This entry records a search for the pressure at which ZnTe (P6_3mc) has a minimum direct gap of 1.89 eV, to within 0.02 eV. All runs use r2SCAN in the unnamed code. Calculations could be carried out only at the following settings: 0, 1, 2 and 4 GPa.

The first run, at 0 GPa, gave 1.80 eV.

Since the first run already sat at the end of the range and fell short of the target, the only settings left to test are on the opposite side. Setting 1 GPa was taken next and gave 1.90 eV.

This result falls within the accepted tolerance around the target of 1.89 eV. No further setting was tested.